**Determination of the pressure at which Rb12IBr10Cl (C2/m) attains a specified minimum direct gap**

The task is to find the pressure at which Rb12IBr10Cl (C2/m) has a minimum direct gap of 4.87 eV, to within 0.04 eV. The answer is sought through r2SCAN calculations in VASP 6.6.1. The available runs are limited to the settings 0, 1.5, 3 and 4.5 GPa.

At 0 GPa, the starting point, the result is 4.51 eV. The search began at the end of the range. That first value was too low. So the remaining settings all lie on one side. Next comes 3 GPa, which gives 4.99 eV. The target lies between the results at 0 GPa and 3 GPa, so the next run is at 1.5 GPa, between them. It gives 4.77 eV. Settings 1.5 GPa and 3 GPa, which are neighbours, give results either side of 4.87 eV, and neither lies within the tolerance, so no setting is found. The closest result is that of 1.5 GPa, namely 4.77 eV. A straight-line estimate puts the target at about 2.2 GPa.